Searching among crystals of space group C2 that contain oxygen for a prescribed density

We search 11 crystals of space group C2 that contain oxygen for one with a density of 6.29 g/cm³ to within 0.10 g/cm³, computing each candidate in turn with SevenNet-0 in SevenNet. The mean atomic mass of each candidate is already known and listed below.

```
candidate   mean atomic mass (u)
CdSi2PbO7                  44.34
ScInSi2O7                  29.81
HfCdSi2O7                  41.73
SiGe2SnO8                  35.00
K2GeSnO4                   41.69
LiAlSiGeO6                 23.06
LaYTa2O8                   59.81
LaY3Te4O4                  81.67
ZrSi3O8                    25.29
YScTaNbO8                  44.64
LiScBi2O7                  52.90
```

Prior data on crystals of space group C2 that contain oxygen link a higher mean atomic mass with a higher density in most cases. This relation directs the search.

We start with CdSi2PbO7, which gives 5.64 g/cm³. This is too low, so a crystal with a higher mean atomic mass follows: YScTaNbO8, with 44.64 u. It gives 6.16 g/cm³. The result falls short of the target. We turn to LiScBi2O7, whose mean atomic mass is higher at 52.90 u, and obtain 6.24 g/cm³. This is the crystal sought, and the search ends after three runs.